### Ionisation energy of GaP (zinc blende) as a function of thickness of a film with (110) faces

I wanted to know at which thickness of a film with (110) faces the ionisation energy of GaP (zinc blende) reaches 5.546 eV, within 0.007 eV. I answered this with calculations using r2SCAN+rVV10 in the unnamed plane-wave code. Only the settings 3.9, 7.8, 11.7 and 15.6 Å are open to calculation here.

My first run was at 3.9 Å, and the result is 5.819 eV. The first run was at an extreme setting and gave a value that was too high. Only settings on one side of it remain, so I continued with 7.8 Å, which gives 5.612 eV.

The change went the right way but fell short. Going further, to 11.7 Å, gives 5.567 eV. The last step went the right way but not far enough, so I ran 15.6 Å, further on. It gives 5.550 eV. I accepted this value, since it lies within the tolerance, and made no further runs.

The runs described above are listed below in chronological order.

| thickness (Å) | ionisation energy (eV) |
|---|---|
| 3.9 | 5.819 |
| 7.8 | 5.612 |
| 11.7 | 5.567 |
| 15.6 | 5.550 |